The question here is at which pressure the mean nearest-neighbour distance of NbVC2 (P-6m2) reaches 2.161 Å, within 0.002 Å, and we answer it with PBE calculations in GPAW. Because runs can only be done at 0, 5, 10 and 15 GPa, the question has to be settled at one of these settings.

At 0 GPa, the first calculation yields 2.174 Å. Our current value is too high. Physics points the way here: pressure usually brings the atoms closer together. Following that, we moved to 10 GPa and obtained 2.148 Å. From a straight line through the previous two points, the target should lie at roughly 5.0 GPa. Running at the nearest setting, 5 GPa, gives 2.160 Å. That is close enough to the target of 2.161 Å, and no further runs are needed.

Here is the full list of runs from this page, kept in the order we ran them.

```
pressure (GPa)  mean nearest-neighbour distance (Å)
0                                             2.174
10                                            2.148
5                                             2.160
```